This section searches 15 crystals that contain lanthanum for a formation energy of -2.2005 eV/atom, with a tolerance of 0.1000 eV/atom. The calculations use MACE-MPA-0 in MACE 0.3.16 and proceed candidate by candidate. The volume per atom of each candidate has been calculated before. The table that follows reports these results.

```
candidate            volume per atom (Å³)
LaBr3 (P6_3/m)                       32.4
La4Zr3HfO14 (R-3m)                   14.6
La3AlO6 (Cm)                         14.9
La5YTa2O14 (C2/m)                    15.0
LaAuO2 (Pnnm)                        17.4
LaSiGe (I-4m2)                       23.0
LaNdZr2O7 (Imma)                     14.5
LaEuAl6Ru4 (P6/mmm)                  18.0
KLaZrTiO6 (P2/m)                     13.3
LaY2GaO6 (P3m1)                      13.7
La2TiPtS6 (Fm-3m)                    21.5
LaAl2BiO6 (R3)                       11.4
LaYSi2O7 (C2)                        14.1
LaLuY2O6 (Cm)                        14.3
LaMg2 (P6_3/mmc)                     28.1
```

Earlier work on crystals that contain lanthanum shows a common tendency. Those with the larger volume per atom mostly also have the higher formation energy. The next candidate is chosen with this in mind.

The search starts with KLaZrTiO6. The result is -3.1995 eV/atom.

This is too low, so a crystal with a larger volume per atom comes next. It is LaEuAl6Ru4, with a volume per atom of 18.0 Å³, and it gives -0.4944 eV/atom.

The last two results define a straight line. It reaches the target at a volume per atom of roughly 15.0 Å³, so La5YTa2O14, at 15.0 Å³, is next. Its value is -3.5360 eV/atom.

A linear estimate gives a volume per atom of about 16.3 Å³ for the target. Of the candidates left, LaAuO2 lies closest, at 17.4 Å³. It gives -2.1705 eV/atom.

With this result the target is met within the tolerance. This crystal is the answer, and the search took four runs.